**What biaxial strain in the (0001) plane brings the volume per atom of AlAsO4 (P3_121) to a target value**

Here the goal is a volume per atom of 15.03 Å³ for AlAsO4 (P3_121), within 0.03 Å³, and the setting to vary is biaxial strain in the (0001) plane. All runs use PBE in VASP 6.6.1. The available runs are at 0, +1, +2 and +3 %, and computing at any other setting was not possible.

Starting at +1 %, the result is 14.81 Å³. Here the physics helps: stretching a crystal usually gives it more volume. With the current value too low, the search moves to +3 %, giving 15.27 Å³.

Linearly, the last two runs point to about +2.0 %. I used +2 %, the nearest setting, and got 15.04 Å³. That matches 15.03 Å³ within tolerance, so the search is done.